The question was which of these 9 crystals that contain tellurium reaches a bulk modulus of 40.9 GPa, give or take 0.8 GPa. I worked through them one by one with PBE in Quantum ESPRESSO.

I already had the volume per atom of every candidate from previous calculations, listed below.

| candidate | structure | volume per atom (Å³) |
|---|---|---|
| BeTe | zinc blende | 22.7 |
| Zn3Te2Se | P3m1 | 27.5 |
| MgTe | NiAs type | 26.7 |
| BeTe | wurtzite | 22.7 |
| Mg3Te2Se | P3m1 | 31.8 |
| ZnTe | rock salt | 23.9 |
| Ca2TeSe | P4/mmm | 29.7 |
| Sn3PbTe4 | Pm-3m | 33.5 |
| Y2MgTe4 | P-6m2 | 40.8 |

For crystals that contain tellurium, previous results suggest that a larger volume per atom tends to mean a lower bulk modulus, and I picked candidates accordingly. The first candidate was BeTe (zinc blende). Its bulk modulus is 57.2 GPa. Too high. Next I took Sn3PbTe4, whose volume per atom is larger (33.5 Å³), and got 40.6 GPa. So this one fits, and I did not need to look further.